**Finding the pressure at which TiCu3O4 (P2/m) reaches a given lattice parameter b**

The problem is to find the pressure at which the lattice parameter b of TiCu3O4 (P2/m) reaches 2.9382 Å, within 0.0009 Å. Calculations with PBEsol in VASP are used to answer it. Only the settings 0, 1.5, 3 and 4.5 GPa may be used for runs. Intermediate values are not accessible.

The first run, at 4.5 GPa, gives 2.9342 Å. We know from physics that pressure usually shortens the lattice parameters. With the present value too low, the appropriate next setting is 1.5 GPa, and the calculation there gives 2.9450 Å. From a linear estimate based on the last two runs, the target should be reached at about 3.4 GPa. The run at 3 GPa, the nearest possible setting, gives 2.9385 Å. This value is close enough to 2.9382 Å, and the search is complete after three runs.

All of the runs described so far are summarised below in the order of their execution.

| pressure (GPa) | b (Å) |
|---|---|
| 4.5 | 2.9342 |
| 1.5 | 2.9450 |
| 3 | 2.9385 |